The question here is what pressure brings the lattice parameter a of HfW2CN2 (P3m1) to 3.039 Å, to within 0.002 Å. Calculations with PBEsol in VASP answer it. For this check, the available settings are 0, 3, 6, 9 and 12 GPa, so the answer has to come from one of those.

Starting point 0 GPa, result 3.057 Å.
The value so far is too high. Since pressure usually shortens the lattice parameters, the next run goes to 3 GPa, which gives 3.048 Å.
The last two runs, joined by a straight line, hit the target at roughly 6.0 GPa. 6 GPa is the nearest setting I can use, and it gives 3.040 Å.
That meets the target of 3.039 Å within the tolerance. The search is finished.